A target volume per atom among crystals that contain arsenic

The target is a volume per atom of 24.7 Å³ with a tolerance of 0.3 Å³, among 13 crystals that contain arsenic. Calculations use r2SCAN in VASP 6.6.1, one candidate at a time.

The following table gives the mean atomic mass, already known, for each candidate.

```
candidate            mean atomic mass (u)
GeAs (rock salt)                       74
In4AsN3 (Cm)                           72
CuAsN2 (I-42d)                         42
AlIn5As5N (Pm)                         82
SrBiAsS6 (P312)                        63
GaIn5As6 (P3m1)                        91
Al4As2PN (Pmm2)                        38
Ga3CuAs2Te2 (P-4m2)                    85
AlIn6As2P5 (I4mm)                      73
Al3InAsP3 (Pmm2)                       45
Ga4SbAs2N (Pmm2)                       71
MgGa2SiAs4 (Aem2)                      61
Al2GaInSbAsP2 (Cm)                     62
```

Among crystals that contain arsenic, a higher mean atomic mass has mostly gone with a larger volume per atom in earlier results, and the search uses this. For MgGa2SiAs4, the first candidate, the calculated volume per atom is 23.1 Å³. Since the value falls short of the target, we pick Ga4SbAs2N, with a higher mean atomic mass of 71 u. Its result is 20.8 Å³. Contrary to what its mean atomic mass suggests, the value for Ga4SbAs2N moved away from the target. Factors other than the mean atomic mass matter, and the search goes on. To raise the value, the next choice has a higher mean atomic mass: Ga3CuAs2Te2, with 85 u, giving 25.0 Å³. This crystal is the match, and the search concludes.